The aim is to identify, among 12 crystals of space group P6_3mc, one whose bulk modulus equals 52.69 GPa within 6.00 GPa. Each candidate is calculated separately in UPET 0.3.1 using PET-OMAD-S. The mean nearest-neighbour distance of each candidate is known from earlier calculations and is listed below.

```
candidate  mean nearest-neighbour distance (Å)
ScCdGe                                  2.7537
NaSnAs                                  2.8067
HgZnTe2                                 2.6808
KSnBi                                   3.1799
KSnP                                    2.8095
KSnSb                                   3.0973
LiLaGe                                  2.8244
NaSnN                                   2.2958
MgZnCdTe3                               2.7132
ZrSiC2                                  1.9566
TiAlWC                                  2.2636
WSiC2                                   1.9232
```

The search is guided by earlier results for crystals of space group P6_3mc: in these, a larger mean nearest-neighbour distance is mostly accompanied by a lower bulk modulus. Calculated first, NaSnAs gives a bulk modulus of 27.83 GPa. Too low. The search turns to HgZnTe2, whose mean nearest-neighbour distance of 2.6808 Å is smaller, and finds 43.61 GPa. This lies below the target. With its smaller mean nearest-neighbour distance of 2.2958 Å, NaSnN is calculated next and gives 56.49 GPa. The deviation from the target is within the tolerance, which identifies this crystal as the one sought.